At what pressure does the density of CoAgPtRu (Pmmm) come to 13.78 g/cm³, within 0.02 g/cm³? The runs below, done with PBEsol in VASP 6.6.1, answer this. Keep in mind that we can run it at 0, 1.5, 3 and 4.5 GPa, and at no other setting.

The first run, at 4.5 GPa, gave 14.00 g/cm³. The value so far is too high. Since pressure raises the density, the next setting belongs on the side that corrects this, so I tried 3 GPa, which gives 13.90 g/cm³. Drawing a straight line through the last two results puts the target at roughly 1.2 GPa. The closest setting I could use was 1.5 GPa, and it gave 13.79 g/cm³. This result is close enough to 13.78 g/cm³, so no further runs are needed. The search took three runs in total.

Here are all the runs described above, in the order I made them.

| pressure (GPa) | density (g/cm³) |
|---|---|
| 4.5 | 14.00 |
| 3 | 13.90 |
| 1.5 | 13.79 |